The question is which of 14 crystals of four elements has a mean nearest-neighbour distance of 2.342 Å, within 0.020 Å. I calculated the mean nearest-neighbour distance for one candidate at a time, with r2SCAN in VASP 6.6.1. This table lists the known mean atomic mass of every candidate.

```
candidate           mean atomic mass (u)
Si4Ge5Sn3C4 (Cm)                    55.0
NaLaPb2O6 (I-42m)                   67.2
NiPdSiGe (Pmc2_1)                   66.5
In4CdP4S (R3m)                      72.8
SrTi2PbO6 (Fm-3m)                   48.7
HfTiW2O8 (Cmmm)                     60.2
ZrHfTi6N8 (P2/m)                    41.8
NaLi2LaSb2 (P-3m1)                  69.9
Si5Ge5SnC (Pm)                      52.9
ScTa2AlO8 (P2)                      46.8
Sr2TaSnO6 (P4/mmm)                  57.1
Ga4SbAs2P (P-42m)                   72.7
Nb5MoAs3C3 (P3m1)                   68.4
Al2NiCu4Ag (Pm)                     59.3
```

I went by a trend seen in earlier results for crystals of four elements. Those with a higher mean atomic mass mostly have a larger mean nearest-neighbour distance.

NaLaPb2O6 came first. Its mean nearest-neighbour distance is 2.234 Å. The result is below the target. I moved to a crystal with a higher mean atomic mass, Ga4SbAs2P with 72.7 u. It comes out at 2.446 Å. The linear estimate from the last two results points to a mean atomic mass near 70.0 u. The closest remaining candidate is NaLi2LaSb2, with 69.9 u. Its result is 2.934 Å. With NaLi2LaSb2, the rule of thumb failed. Other factors besides mean atomic mass matter here. Being above the target, this points to a crystal with a lower mean atomic mass, and Nb5MoAs3C3, at 68.4 u, yields 2.334 Å. That matches the target of 2.342 Å. The search ends with this crystal, after four runs.